# Locating a prescribed formation energy among crystals of four elements

The aim of this search is to find which of 13 crystals of four elements has a formation energy of −0.837 eV/atom, within 0.060 eV/atom. The formation energy is calculated for one candidate at a time with PBE in SIESTA. The volume per atom of each candidate is known from earlier calculations and is listed below.

| candidate | volume per atom (Å³) |
|---|---|
| SiGe2SnO8 (P-1) | 10.196 |
| Mg2AgBiO4 (Pmc2_1) | 14.022 |
| TiTa2PbSe8 (Cm) | 28.090 |
| Ba2Mg3Hf2Co2 (P2/m) | 24.958 |
| Al3CoNiRu (P4mm) | 12.519 |
| Mg3Zn2CdTe6 (Pm) | 32.906 |
| Ir2RuWO8 (P2/m) | 11.055 |
| La2ZnNiS6 (R-3) | 20.042 |
| Mg3Si2GeN6 (P31m) | 11.674 |
| Al2Cd4AuIr (R3m) | 20.356 |
| Sr6BiSbN2 (Fm-3m) | 28.610 |
| SnPbTeSe (R3m) | 32.087 |
| NaLiSc2Se4 (P4/mmm) | 21.197 |

Among crystals of four elements, earlier results indicate that a larger volume per atom mostly goes with a higher formation energy. The selection of candidates is guided accordingly. The first candidate is Al3CoNiRu, whose formation energy comes out as −0.644 eV/atom. Since the value exceeds the target, the next candidate was chosen with a smaller volume per atom. This is SiGe2SnO8, at 10.196 Å³, and the result was −1.650 eV/atom. A linear estimate from the last two results suggests a volume per atom of roughly 12.073 Å³. The closest remaining candidate is Mg3Si2GeN6, with 11.674 Å³, whose calculation yielded −0.804 eV/atom. This identifies the crystal sought, and no further candidates need to be examined.